Target: a band gap of 0.547 eV, within 0.100 eV. Candidates: 9 crystals of 5 elements. Method: PBEsol in CP2K 2026.2, one calculation at a time. The crystal structures were relaxed beforehand with a different method, LDA. Known beforehand: the mean atomic mass of every candidate.

```
candidate            mean atomic mass (u)
Zn8Cd2TeSe4S5 (Pm)                  67.58
BaSrZnMoO6 (F-43m)                  48.23
LaScTaNbO8 (C2)                     48.81
BaSrZnMoO6 (R-3m)                   48.23
BaSrTiSnO6 (Pmmm)                   48.75
Sr3ZrHfTiO9 (Amm2)                  48.30
Mg2Sc2AlGaO8 (Pm)                   25.94
Zn8Cd2Te3Se4S3 (Pm)                 77.14
Zn8Cd2Te5Se4S (Pm)                  86.69
```

For crystals of 5 elements, a higher mean atomic mass mostly goes with a smaller band gap. We use this to pick the next candidate.

1. The first candidate is Sr3ZrHfTiO9. Its band gap comes out at 2.592 eV.
2. Since the result is too high, the next candidate has a higher mean atomic mass. This is Zn8Cd2Te3Se4S3, with 77.14 u. Its result: 0.561 eV.

This is the crystal that was sought.